Young's modulus across crystals of two elements: looking for a match

I want to find which of 15 crystals of two elements has a Young's modulus of 129.4 GPa, within 10.0 GPa. I calculate the Young's modulus for one candidate at a time with optB86b-vdW in VASP. The volume per atom for every candidate is known from previous runs. Here they are:

| candidate | structure | volume per atom (Å³) |
|---|---|---|
| SiGe | zinc blende | 22.0 |
| MgO | wurtzite | 11.9 |
| HfN | rock salt | 11.5 |
| ScIn3 | Cu3Au type | 22.7 |
| FeNi3 | Cu3Au type | 10.8 |
| NbGe | rock salt | 18.2 |
| YP | rock salt | 22.4 |
| ScIr3 | Cu3Au type | 15.1 |
| GaAs | zinc blende | 23.2 |
| SnSb | rock salt | 29.1 |
| InSb | zinc blende | 35.6 |
| CuPd | CsCl type | 13.3 |
| CuIr | P4/mmm | 13.2 |
| Al2Ru | antifluorite | 16.6 |
| NiCu2 | fluorite | 13.4 |

Previous results for crystals of two elements link a larger volume per atom with a lower Young's modulus in most cases, and I choose the next candidate with that in mind. Starting with ScIr3, I get a Young's modulus of 320.0 GPa. Above target. Next candidate: SnSb, volume per atom 29.1 Å³, which is larger. It gives 68.1 GPa. A straight line through the last two results puts the target at a volume per atom of about 25.7 Å³. Among those left, GaAs comes nearest (23.2 Å³), and it gives 100.7 GPa. Linear estimate: volume per atom about 18.0 Å³. Nearest remaining: NbGe, 18.2 Å³. Result: 142.3 GPa. The last two results point, along a straight line, to a volume per atom near 19.8 Å³. I ran SiGe, whose volume per atom is 22.0 Å³, and got 130.4 GPa. That matches 129.4 GPa within tolerance, so I have my crystal.